# Tuning the density of SiSn (P-3m1) by strain along [11-20] under uniaxial stress

We run VASP with HSE06 at several values of the strain along [11-20] under uniaxial stress until the density of SiSn (P-3m1) lies within 0.01 g/cm³ of 4.55 g/cm³. We restrict the calculations to the settings -2, -1, 0, +1 and +2 %, since the setup admits no others.

Starting at 0 %, we find 4.51 g/cm³. The current value is too low. Since stretching a crystal usually lowers its density, the search moves to -2 %, which gives 4.57 g/cm³. A straight line through the two latest runs points to about -1.3 %. The closest available setting, -1 %, returns 4.54 g/cm³. The result meets the target of 4.55 g/cm³ within the tolerance, so the search stops here.